### Matching a set Young's modulus among crystals that contain caesium

Among 14 crystals that contain caesium, the search looks for a Young's modulus of 21.42 GPa, within 2.00 GPa. Each candidate is calculated in turn with MACE-MPA-0 in MACE. The table lists the volume per atom of every candidate, taken from earlier calculations.

\begin{tabular}{lrr}
\hline
candidate & structure & volume per atom (Å³) \\
\hline
CsBaI2Cl & P4/mmm & 56.866 \\
Cs6CuAgO2 & P-6m2 & 40.266 \\
Cs2Mg3SeN2 & P6/mmm & 34.139 \\
Cs3ICl2 & P-6m2 & 48.310 \\
CsPbBrCl2 & P4/mmm & 39.852 \\
CsLuTi2O6 & P4/mmm & 12.295 \\
CsErSe4 & P4/nbm & 29.649 \\
Cs3AgGe4 & Pmmn & 38.387 \\
CsScWMoO8 & P3m1 & 21.685 \\
CsYSO & Pmm2 & 30.806 \\
Cs3RbPb4Br12 & Pm & 40.227 \\
CsErSe3S & Aem2 & 28.828 \\
CsV2P2 & I4/mmm & 22.418 \\
Cs2PbCl6 & Fm-3m & 36.424 \\
\hline
\end{tabular}

The choice is guided by earlier results for crystals that contain caesium: where the volume per atom is larger, the Young's modulus is mostly lower.

For Cs2Mg3SeN2, the first candidate, the result is 11.99 GPa.

To bring the value up, CsYSO follows, whose volume per atom of 30.806 Å³ is smaller. Result: 21.04 GPa.

This crystal is the one looked for, found after two runs.